AlBN2 (P3m1): matching a target maximum zone-centre phonon frequency without LO shift by adjusting the pressure

The question here is at which pressure the maximum zone-centre phonon frequency without LO shift of AlBN2 (P3m1) reaches 1030.66 cm⁻¹, within 3.00 cm⁻¹. We answer it with PBEsol calculations in VASP. Runs can be done at 0, 4, 8 and 16 GPa, but not at any setting in between or beyond.

We start at 8 GPa and get 1045.75 cm⁻¹.

The value is above the target, but one run alone cannot tell us which way to move. A second run at 16 GPa gives 1071.54 cm⁻¹.

From a straight line through the two latest results, the target should be reached at about 3.3 GPa. Running at 4 GPa, the nearest option, gives 1032.36 cm⁻¹.

That falls close enough to 1030.66 cm⁻¹, and the search is done.